The task is to find the volume per atom at which the pressure of Sc (bcc) reaches −4.4 GPa, to within 0.1 GPa. Calculations with LDA in VASP are used to answer it. Only the settings 20.871, 20.949, 22.685, 22.771, 23.41, 24.593, 24.866 and 25.504 Å³ are available for calculation.

The initial run was made at 20.871 Å³ and gave 5.7 GPa. The value so far is too high. Since a smaller volume means a higher pressure, the next setting is 23.41 Å³, on the side this indicates. It gives −1.7 GPa. The last two runs, joined by a straight line, point to about 24.336 Å³. The run at 24.593 Å³, the nearest available, gives −4.0 GPa. Drawing a straight line through the two most recent results puts the target near 24.799 Å³. At 24.866 Å³, the closest available setting, the result is −4.6 GPa. The search ends without a match. Settings 24.593 Å³ and 24.866 Å³ are adjacent and bracket the target of −4.4 GPa, yet both fall outside tolerance. 24.866 Å³ comes closest with −4.6 GPa, and linear interpolation places the target at roughly 24.775 Å³.